**A search over the biaxial strain in its plane for a target film height of CaCl2 (single layer)**

Calculations with r2SCAN in VASP are used to find a biaxial strain in its plane for CaCl2 (single layer). At that setting, the film height should equal 2.71 Å within 0.01 Å. Only the settings -1.2, 0, +1.2 and +2.4 % can be computed. Values between them are not available.

We begin at 0 %. The result is 2.81 Å. The result lies too high. A single run cannot tell us the direction. A second run at −1.2 % gives 2.86 Å. On a linear estimate, the target lies at about +2.4 %. The nearest setting we can use is +2.4 %. There the value is 2.71 Å. This is within the tolerance. No further run is needed.

The table gives every run from the steps above. Rows follow the order of calculation.

```
strain (%)	height (Å)
0	2.81
-1.2	2.86
2.4	2.71
```